We want a minimum direct gap of 1.556 eV for CdS (wurtzite), within 0.008 eV. The setting to change is the biaxial strain in the (11-20) plane. All runs are r2SCAN calculations in VASP. The choice is limited to 0, +0.5, +1 and +1.5 %. A run at a setting in between is not possible.

At 0 %, the first run gives 1.619 eV. We started at an extreme setting. The value there is too high. This leaves settings on one side only. Next comes +1 %, with a result of 1.538 eV. Since the target falls between the results at 0 % and +1 %, we go to +0.5 %. There we obtain 1.579 eV. We end with the pair +0.5 % and +1 %. They are neighbours, and their results lie on either side of 1.556 eV. Neither is within the tolerance. The closer one is +1 %, at 1.538 eV. Along a straight line between the two results, the target would be reached at about +0.78 %.